For LiI (rock salt), we want the thickness of a film with (110) faces that gives an ionisation energy of 6.103 eV within 0.010 eV. Calculations with PBE in VASP settle this. Runs are possible only at the following settings: 4.3, 8.5, 12.8 and 17 Å.

At 8.5 Å, the first result is 5.998 eV. Too low so far, and with one point the direction is unknown. The run at 4.3 Å gives 6.106 eV. At 4.3 Å, the result of 6.106 eV meets the target of 6.103 eV, after two runs.